Maximum zone-centre phonon frequency without LO shift of GaAl3N4 (Pm-3m) as a function of pressure

The pressure is sought at which GaAl3N4 (Pm-3m) has a maximum zone-centre phonon frequency without LO shift of 695.8 cm⁻¹, with a tolerance of 3.0 cm⁻¹. Calculations with PBEsol in Quantum ESPRESSO decide the question. The set of permitted settings is restricted to 0, 4, 8 and 16 GPa.

A first calculation at 16 GPa returns 731.1 cm⁻¹. An extreme setting was used first and gave a value above the target. The search is thus confined to the settings on the opposite side, of which 8 GPa is taken next. It yields 703.4 cm⁻¹. The linear estimate based on the last two runs is 5.8 GPa. At 4 GPa, the nearest setting available, the result is 689.5 cm⁻¹. None of the available settings gives a result within the tolerance of the target value. The results for 4 GPa and 8 GPa, which are neighbours, enclose 695.8 cm⁻¹. The closer one belongs to 4 GPa and amounts to 689.5 cm⁻¹. Linear interpolation places the target at about 5.8 GPa.